The target is a mean nearest-neighbour distance of 2.3819 Å for NiPtSiGe (Pmn2_1), with a tolerance of 0.0005 Å. The setting varied is the biaxial strain in the (100) plane. Each run uses PBEsol in SIESTA. Calculations are available only at 0, +0.75, +1.5 and +2.25 %.

The search starts at 0 %. The result is 2.3739 Å. A result that is too low calls for a change of setting. The change is chosen because stretching a crystal usually moves its atoms apart. +0.75 % is taken next. It yields 2.3781 Å. A linear estimate gives about +1.43 %. The run is made at +1.5 %, as close as the settings allow. The result is 2.3822 Å. The target of 2.3819 Å is reached within the tolerance. The search ends after three runs.

For reference, the following table gives every run in the order in which it was made.

```
strain (%)  mean nearest-neighbour distance (Å)
0                                        2.3739
0.75                                     2.3781
1.5                                      2.3822
```